Out of 13 crystals of space group I4/mcm, one is sought whose density equals 6.1 g/cm³ within 0.4 g/cm³. The density is computed candidate by candidate with r2SCAN in VASP 6.6.1. For each candidate the mean atomic mass is known in advance, as listed below.

```
candidate  mean atomic mass (u)
Ti2Ni                        51
Zr2Ni                        80
K3SeO4F                      31
NaInTe2                      98
PbS2                         90
Hf2Ni                       139
GaAgTe2                     108
WBi2                        201
CdPbS2                       96
KBrF4                        32
HgPbSe2                     141
RuSn2                       113
Cs3MgBr5                     91
```

Earlier results for crystals of space group I4/mcm show that a higher mean atomic mass mostly goes with a higher density. This trend guides the choice of candidates.

RuSn2 is calculated first. The result is 9.6 g/cm³.

The target lies below this value. The next crystal should have a lower mean atomic mass, and Zr2Ni, at 80 u, is chosen. Its result is 7.3 g/cm³.

A linear estimate from the last two results places the target near a mean atomic mass of 63 u. The closest remaining candidate is Ti2Ni, at 51 u. Its result is 5.8 g/cm³.

It meets the target of 6.1 g/cm³ within the tolerance. The search ends after three runs.